For YScSi2O7 (C2) I look for the biaxial strain in the (100) plane that brings the density to 3.78 g/cm³ within 0.01 g/cm³. The runs are PBEsol calculations done in SIESTA 5.4.2. For this question I am restricted to runs at -0.8, 0, +0.8 and +1.6 %.

The first run, at -0.8 %, gives 3.82 g/cm³. I next try +0.8 %, because the current value is too high and stretching a crystal usually lowers its density. The run gives 3.75 g/cm³.

A linear estimate from the last two runs puts the target near +0.11 %. I run at 0 %, the closest available setting, and get 3.78 g/cm³. This result lies close enough to 3.78 g/cm³, and the search ends after three runs.